### The elastic constant C44 of crystals of two elements and selection of a candidate with the target value

The aim was to find which of 11 crystals of two elements has an elastic constant C44 of 41.87 GPa to within 5.00 GPa. Candidates were calculated one after another with VASP at the optB86b-vdW level. For each candidate, the mean nearest-neighbour distance obtained in earlier calculations is summarized in the table below.

```
candidate,mean nearest-neighbour distance (Å)
AlP (zinc blende),2.38
CuPd (CsCl type),2.59
TaC (rock salt),2.23
LiGa (Fd-3m),2.69
YSb (rock salt),3.08
WTe2 (P6_3/mmc),2.74
Al2Ni (antifluorite),2.45
AlCo (CsCl type),2.46
ThSn3 (Cu3Au type),3.34
Al2Cu (antifluorite),2.49
LiZn (Fd-3m),2.65
```

For crystals of two elements, earlier results indicate that the elastic constant C44 is mostly lower when the mean nearest-neighbour distance is larger. This relation was applied in selecting the candidates.

Initially, AlCo was calculated, and its elastic constant C44 was found to be 145.17 GPa. Since the value exceeded the target, YSb, with a larger mean nearest-neighbour distance of 3.08 Å, was calculated next, yielding 23.06 GPa. Since the value fell short of the target, WTe2, with a smaller mean nearest-neighbour distance of 2.74 Å, was calculated next, yielding 21.10 GPa. With WTe2, the result departed from the target despite the rule of thumb, so the mean nearest-neighbour distance is evidently not decisive on its own. The search was then continued. As the value was too low, CuPd was taken next because of its smaller mean nearest-neighbour distance of 2.59 Å. A value of 95.93 GPa was obtained. Fitting a straight line to the last two results pointed to a mean nearest-neighbour distance of about 2.70 Å. Next was LiGa, with 2.69 Å, the nearest available. Result: 44.57 GPa. With this value, the crystal sought was found, and no further candidates were examined.